Finding the pressure that gives Zn3SO2 (Imm2) a prescribed lattice parameter a

For Zn3SO2 (Imm2), the lattice parameter a depends on the pressure. The aim is to find the setting that gives 3.4479 Å within a tolerance of 0.0040 Å, and PBE calculations in GPAW 26.7.0 are used for this. Calculations can be carried out at the following settings only: 0, 3, 6 and 12 GPa.

A starting value of 3.4731 Å is obtained at 0 GPa.

The next setting is fixed by the observation that pressure usually shortens the lattice parameters. As the present value is too high, the run is made at 3 GPa. It gives 3.4463 Å.

The required value, 3.4479 Å, is reproduced within the tolerance, and the search is concluded.

Interpolation between the calculated points places exactly 3.4479 Å at roughly 2.82 GPa.